This section looks for the biaxial strain in the (0001) plane at which ScGaO3 (R32) has a maximum zone-centre phonon frequency without LO shift of 610.54 cm⁻¹. A deviation of 3.00 cm⁻¹ is allowed. The calculations use PBE in the unnamed plane-wave code. Results can be computed for -2.4, -1.2, 0, +1.2 and +2.4 %, but not for any other setting.

The first calculation is at 0 %. The result is 627.07 cm⁻¹. This is too high. One result is not enough to tell which way to change the setting. I therefore tried −2.4 %, which gives 659.11 cm⁻¹. A linear estimate from the last two runs puts the target near +1.2 %. The closest setting I can use is +1.2 %. The result there is 611.45 cm⁻¹. The result matches 610.54 cm⁻¹ within the tolerance. So the search stops after three runs.